The question is at which pressure the mean nearest-neighbour distance of ZrHfV2Si4 (Pmm2) reaches 2.5202 Å. A tolerance of 0.0020 Å is allowed. Calculations with r2SCAN in VASP 6.6.1 answer it. The available settings are 0, 2.5, 5 and 10 GPa. No others can be used.

The first run is at 5 GPa. It gives 2.5112 Å. The value so far is too low. We know that pressure usually brings the atoms closer together. The next setting is therefore 2.5 GPa. It gives 2.5208 Å. That lies within the tolerance. The search took two runs.